For InTe (rock salt), we look for the pressure that brings the Fermi velocity to 10.97 ×10⁵ m/s, allowing a deviation of 0.08 ×10⁵ m/s, and we do so by running PBEsol calculations in the unnamed plane-wave code. The calculations, however, can be carried out only at 0, 2, 4, 6 and 8 GPa, so any answer has to come from among these settings.

The first run, at 2 GPa, gives 10.58 ×10⁵ m/s. The value is below the target, but from one run alone we cannot tell in which direction to go. A second run at 0 GPa gives 10.10 ×10⁵ m/s. If we draw a straight line through the last two results, it meets the target at roughly 3.6 GPa. We therefore run at 4 GPa, the closest setting available, and obtain 10.99 ×10⁵ m/s. That falls within the tolerance, so no further runs are needed, and the search is complete after three runs.